# Biaxial strain in the (10-10) plane required for a target minimum direct gap in ScGaN2 (R-3m)

At which biaxial strain in the (10-10) plane does the minimum direct gap of ScGaN2 (R-3m) come to 2.547 eV, within 0.007 eV? Calculations with optB88-vdW in CP2K 2026.2 answer this. Only the settings -0.5, 0, +0.5 and +1 % can be used for the calculations.

A first run at +0.5 % gives 2.599 eV. The result is too high. To see which way to move, a second run is made at -0.5 %, giving 2.685 eV. A straight line through the last two runs reaches the target at about +1.10 %. The nearest available setting is +1 %, which gives 2.551 eV. This meets the tolerance, and no further runs are needed.